## Density of In2SbP (R3m) as a function of pressure

At which pressure does the density of In2SbP (R3m) reach 5.719 g/cm³, within 0.020 g/cm³? PBEsol calculations in GPAW 26.7.0 answer this. The answer is limited to the computed settings, which are 0, 1, 2, 3 and 4 GPa.

At 0 GPa, the starting point, the result is 5.363 g/cm³.
The value so far is too low. Since pressure raises the density, the next run uses 1 GPa, which gives 5.461 g/cm³.
By linear estimate from the last two runs, the target lies near 3.6 GPa. The run at 4 GPa, the closest setting available, gives 5.724 g/cm³.
With this run the target of 5.719 g/cm³ is reached within the tolerance, after three runs in all.